## BaMnAsP (I4/mmm): the mean nearest-neighbour distance as a function of the pressure

This search looks for the pressure at which the mean nearest-neighbour distance of BaMnAsP (I4/mmm) equals 2.6477 Å, with a tolerance of 0.0010 Å. The calculations are done with MACE-MPA-0 in MACE 0.3.16. No setting other than 0, 0.5, 1 and 2 GPa is available for a run.

Starting at 0.5 GPa, the calculation returns 2.6534 Å.

So far the result is too high. It is known that pressure usually brings the atoms closer together. The search therefore moves to 1 GPa, which gives 2.6482 Å.

The result of 2.6482 Å at 1 GPa lies within the tolerance. The search ends after two runs.